Aim: among 13 crystals that contain silicon, find one with a density of 3.36 g/cm³, within 0.20 g/cm³. Candidates are calculated one by one with SevenNet-l3i5 in SevenNet. The mean atomic mass of each candidate is already known:

| candidate | mean atomic mass (u) |
|---|---|
| SiSn5 (P3m1) | 103.6 |
| CoNi2IrSi8 (P2/m) | 49.4 |
| Si5C7 (P3m1) | 18.7 |
| Si3Ge (P-4m2) | 39.2 |
| SiGe2PbO8 (C2) | 42.4 |
| Ag2PdSiO4 (I-4m2) | 51.8 |
| SiGeSn2O8 (Immm) | 38.8 |
| VCo2PtSi2 (P2_1/m) | 70.0 |
| Sc2CoSiN4 (P-6m2) | 29.1 |
| NbCoSi (half-Heusler) | 60.0 |
| SiSn (rock salt) | 73.4 |
| Si3SnO8 (Imm2) | 27.6 |
| Pd2Pt2Si3Ge (Pm) | 95.0 |

Earlier results for crystals that contain silicon show that a higher mean atomic mass mostly goes with a higher density, which guides the choice.

NbCoSi comes first. Its density is 6.57 g/cm³.

The result is too high. Next comes Si5C7, whose mean atomic mass is lower (18.7 u). It gives 3.23 g/cm³.

This crystal fits the target, so the search stops here.